## Screening crystals that contain potassium by effective electron mass

An effective electron mass of 0.549 mₑ is wanted, within 0.010 mₑ. The candidates are 10 crystals that contain potassium. Each is calculated in turn, with r2SCAN in GPAW 26.7.0. For each candidate, minimum direct gap has already been calculated. The results are given in the table.

```
candidate          structure  minimum direct gap (eV)
K3NaH4                  Pmmm                      3.5
K2AgI3                 P-3m1                      3.1
KN3                   P4/mmm                      4.1
K2SnCl6                Fm-3m                      3.0
KPbBr3      cubic perovskite                      2.0
KPbCl3      cubic perovskite                      2.4
K2Sn2Se5                C2/c                      1.5
KSnSb                 P6_3mc                      0.6
K2SnI4BrCl              I4mm                      0.8
K4CdAsP                  R3m                      1.2
```

It has been found for crystals that contain potassium that, where the minimum direct gap is larger, the effective electron mass is mostly larger as well. This guides the search. First, K2Sn2Se5 is calculated. The result is 0.252 mₑ. The value is too low. The next candidate, K3NaH4, has a larger minimum direct gap (3.5 eV). For it, 0.512 mₑ is obtained. A straight line through the last two results puts the target at a minimum direct gap of about 3.8 eV. Of the crystals left, KN3 comes nearest, with 4.1 eV. It gives 0.703 mₑ. The search ends without a match. From the results so far and the search rule, the wanted crystal should have a minimum direct gap between 3.5 eV and 4.1 eV. No untried candidate falls in this range. The closest result was obtained for K3NaH4, at 0.512 mₑ.